This report covers a search for the biaxial strain in the (10-10) plane that gives In6As5N (P31m) a volume per atom of 25.86 Å³ within 0.03 Å³, based on r2SCAN+D4 calculations in the unnamed plane-wave code. Only -1, -0.5, 0, +0.5 and +1 % are available as settings for the runs.

Run 1 at 0 %: 25.56 Å³.

The result so far is too low, and stretching a crystal usually gives it more volume. On that basis the search continues with +0.5 %, which returns 25.70 Å³.

A straight line through the last two runs reaches the target at about +1.07 %. The nearest available setting, +1 %, gives 25.87 Å³.

This is within tolerance of the target, and the search ends.